**Search among crystals of two elements for a specified value of the minimum direct gap**

Which of 11 crystals of two elements has a minimum direct gap of 4.4 eV, to within 0.2 eV, is determined by calculating one candidate after another with PBE0 in VASP. Structural relaxation was carried out with PBEsol before the calculations reported here. The following table gives the known mean atomic mass of each candidate.

<table>
<tr><th>candidate</th><th>structure</th><th>mean atomic mass (u)</th></tr>
<tr><td>SiGe15</td><td>Pm</td><td>69.8</td></tr>
<tr><td>CeO2</td><td>fluorite</td><td>57.4</td></tr>
<tr><td>TiO2</td><td>P2_1/c</td><td>26.6</td></tr>
<tr><td>MgO</td><td>rock salt</td><td>20.2</td></tr>
<tr><td>InAs</td><td>zinc blende</td><td>94.9</td></tr>
<tr><td>Li2S</td><td>antifluorite</td><td>15.3</td></tr>
<tr><td>Hf3N4</td><td>Fd-3m</td><td>84.5</td></tr>
<tr><td>ScF3</td><td>ReO3 type</td><td>25.5</td></tr>
<tr><td>BaS</td><td>rock salt</td><td>84.7</td></tr>
<tr><td>SnO2</td><td>P4_2/nmc</td><td>50.2</td></tr>
<tr><td>SiSe2</td><td>P3_121</td><td>62.0</td></tr>
</table>

Among crystals of two elements, earlier results indicate that the minimum direct gap is mostly smaller where the mean atomic mass is higher. This trend was used in selecting candidates. Starting with MgO, a value of 7.1 eV is obtained. Since the value is too high, the search moves to a higher mean atomic mass. For SnO2, with 50.2 u, 3.4 eV is obtained. Since the value is too low, the search moves to a lower mean atomic mass. For TiO2, with 26.6 u, 4.6 eV is obtained. As this value lies within the tolerance of the target, the search among the crystals was concluded with this candidate.